**Pressure as a control on the lattice parameter c of MoPI (P-6m2)**

This section traces a search for the pressure at which the lattice parameter c of MoPI (P-6m2) equals 12.12 Å, within 0.01 Å, based on PBE+D3(BJ) calculations performed in GPAW. Calculations are available only at the following settings: 0, 1.5, 3 and 6 GPa.

Starting at 0 GPa, the result is 12.20 Å.

The current value is too high, and the physics offers a clear guide here: pressure usually shortens the lattice parameters. Following this, the search turns to 1.5 GPa, where the value is 12.12 Å. The value falls within the tolerance, and the search stops here, having used two runs.